## Choosing the biaxial strain in the (0001) plane at which TiSe (NiAs type) attains a required density

We want the biaxial strain in the (0001) plane at which TiSe (NiAs type) has a density of 6.03 g/cm³, within 0.02 g/cm³. To find it, runs are made with SevenNet-l3i5 in SevenNet 0.13.0. Runs are possible at -2.4, -1.2, 0, +1.2 and +2.4 % and at no other settings.

The first run, at 0 %, gives 6.10 g/cm³. As things stand the result is too high. We know that stretching a crystal usually lowers its density, and this points towards +2.4 %. That setting gives 5.95 g/cm³. A linear estimate from the last two runs puts the target at roughly +1.1 %. We therefore run at +1.2 %, the closest available setting, and obtain 6.02 g/cm³. Since this is close enough to 6.03 g/cm³, the search ends at this point.